Target effective hole mass: 0.330 mₑ, within 0.030 mₑ. Candidates: 10 crystals that contain nitrogen. Calculated one by one, r2SCAN, VASP 6.6.1. Minimum direct gap of the candidates, from earlier calculations:

```
candidate  structure  minimum direct gap (eV)
ScGa5N6        P-4m2                      2.3
YSc2GaN4        R-3m                      1.8
ScZn2PN4         I-4                      3.6
ScN         P6_3/mmc                      1.6
LuScIn2N4       P2/m                      2.4
Al2GaP2N        P3m1                      0.6
CuTeCN        P6_3mc                      1.6
Si5SnN8           Pm                      3.7
Y2Sc2InN5        R3m                      1.7
AlB4N5           R3m                      4.7
```

For crystals that contain nitrogen, a larger minimum direct gap mostly goes with a larger effective hole mass. That is from earlier results. We use it to pick the next candidate.

1. Started with YSc2GaN4. Got 0.626 mₑ.
2. Over target, so smaller minimum direct gap next. Candidate Al2GaP2N, minimum direct gap 0.6 eV. Result: 0.319 mₑ.

This is the crystal we were looking for. The search ends.